**Setting the density of Ir3RuO8 (Immm) by strain along [100] under uniaxial stress**

Sought here is the strain along [100] under uniaxial stress at which Ir3RuO8 (Immm) attains a density of 10.70 g/cm³, within 0.01 g/cm³, as calculated with HSE06 in the unnamed plane-wave code. At present, runs can be set up at 0, +1, +2 and +3 % only.

A first run at 0 % results in 10.74 g/cm³.

Because stretching a crystal usually lowers its density, a value that is too high calls for a move toward +1 %. The run there gives 10.70 g/cm³. The target of 10.70 g/cm³ is met within the tolerance, and no further runs are needed.